## Finding the share of Nb replaced by Zr that gives Nb2W2Mo (Cm) a set lattice parameter a

Goal: a lattice parameter a of 10.2259 Å ± 0.0030 Å for Nb2W2Mo (Cm), by varying the share of Nb replaced by Zr. Calculations: PET-OMat-S, UPET. The available settings are 0, 10, 16.67 and 25 %, and no others.

A first run at 0 % yields 10.2007 Å.

With the extreme setting the value is too low, which leaves settings on one side only. 10 % comes next and gives 10.2255 Å. The result is close enough to 10.2259 Å, so the search is complete after two runs.